In this part we want to find the biaxial strain in its plane at which the mean nearest-neighbour distance of VSe2 (single layer) reaches 2.5004 Å, within 0.0009 Å. To answer this we ran calculations with SevenNet-0 in SevenNet 0.13.0. Only the settings 0, +0.8, +1.6 and +2.4 % were possible for the runs.

We started at 0 % and got 2.4939 Å. So far the value is too low. We know that stretching a crystal usually moves its atoms apart, so the next step was +0.8 %, which gave 2.5001 Å. This meets the target of 2.5004 Å within the tolerance, which ends the search.